The net spin moment per atom as a selection criterion for crystals of space group R-3m

Out of 13 crystals of space group R-3m we seek one whose net spin moment per atom is 1.137 μB to within 0.050 μB, computing the net spin moment per atom for one candidate at a time with r2SCAN in the unnamed code.

Before the search starts, the mean nearest-neighbour distance of the candidates is already available from earlier calculations. The values are collected here.

```
candidate    mean nearest-neighbour distance (Å)
CsCrS2                                      2.71
Cs2NaCoF6                                   2.20
ZrFe6Ge4                                    2.52
RePbF6                                      2.05
BaMnF6                                      1.93
NiO                                         2.08
SrMnF6                                      1.91
NaCrS2                                      2.53
NiAuO2                                      1.98
Gd2C                                        2.50
MnFe2Ni12Pd                                 2.49
Cs2LiCoF6                                   2.18
ErNbC2                                      2.30
```

Among crystals of space group R-3m, a larger mean nearest-neighbour distance has mostly gone together with a larger net spin moment per atom in earlier results. The search uses this as a guide.

We start with SrMnF6. Its net spin moment per atom comes out as 0.375 μB. The value is too low. We move to a larger mean nearest-neighbour distance and take RePbF6 (2.05 Å), which gives 0.375 μB. The result lies below the target, which points to a larger mean nearest-neighbour distance. The next candidate is Cs2NaCoF6, with 2.20 Å, and it gives 0.400 μB. The value is too low, so the search turns to a larger mean nearest-neighbour distance: MnFe2Ni12Pd, at 2.49 Å, gives 1.168 μB. This crystal is the one that was looked for, so the search ends here.